The aim is to find, among 13 crystals of space group C2, one with a formation energy of -0.618 eV/atom, within 0.090 eV/atom. We calculate the formation energy for one candidate at a time with vdW-DF-cx in SIESTA 5.4.2. From earlier calculations, the candidates have the following values of volume per atom:

| candidate | volume per atom (Å³) |
|---|---|
| TaVSi2Ge2 | 14.678 |
| TiMnIr2Br12 | 26.669 |
| BaCa3Pd2O6 | 14.276 |
| Zn2Pb2As3P | 26.656 |
| Zr2Hf2TiWN6 | 11.111 |
| HfTaSi2Ge2 | 16.065 |
| MnNiP2S6 | 18.927 |
| Zn2Si2As3P | 21.382 |
| Zn2Sn2As3P | 25.327 |
| Ba3CaPd2O6 | 16.331 |
| FeNiP2S6 | 18.370 |
| TiNiP2S6 | 18.958 |
| LuScSi2O7 | 11.998 |

Earlier results for crystals of space group C2 show that those with a larger volume per atom mostly have a higher formation energy. This helps decide which candidate to try next. We start with Zn2Si2As3P, which gives -0.159 eV/atom. The result is above the target, so the next candidate should have a smaller volume per atom. TiNiP2S6, with 18.958 Å³, comes out at -0.625 eV/atom. The search ends with TiNiP2S6, at -0.625 eV/atom, which meets the target of -0.618 eV/atom.